# Adjusting the share of Ni replaced by Pd to obtain a chosen density of states near the Fermi level for FeNiPt (Cm)

To find the share of Ni replaced by Pd at which FeNiPt (Cm) has a density of states near the Fermi level of 0.99 states/eV per atom, within 0.01 states/eV per atom, a series of PBE calculations was run in VASP. Only the settings 0, 25, 50, 75 and 100 % were available for the runs.

The search begins at 50 %, with a result of 0.93 states/eV per atom.
The value is below the target. Since one run alone does not indicate the direction, a second calculation follows at 25 %, yielding 0.95 states/eV per atom.
Moving on in the same direction, the next run at 0 % yields 0.99 states/eV per atom, as the previous step was not large enough.
The result lies within the tolerance, and the search is complete after three runs.

The runs discussed above are summarized below, listed in the sequence in which they were made.

| share replaced (%) | DOS within 0.4 eV of the Fermi level (states/eV per atom) |
|---|---|
| 50 | 0.93 |
| 25 | 0.95 |
| 0 | 0.99 |